## Finding the biaxial strain in the (10-10) plane at which MnGaRu2 (Heusler) reaches a target density

Using PET-OMat-S in UPET 0.3.1, we search for the biaxial strain in the (10-10) plane at which the density of MnGaRu2 (Heusler) equals 10.16 g/cm³ within 0.02 g/cm³. You can only run the calculation at the following settings: -1.5, -0.75, 0, +0.75 and +1.5 %.

At 0 %, the first calculation gives 10.10 g/cm³. So far the value is too low. Since stretching a crystal usually lowers its density, the next run uses -0.75 %, which gives 10.20 g/cm³. No setting reaches the target. The neighbouring settings -0.75 % and 0 % give results on either side of 10.16 g/cm³, but neither is within the tolerance. The closest is -0.75 %, with 10.20 g/cm³. A straight line between the two results reaches 10.16 g/cm³ at about -0.45 %.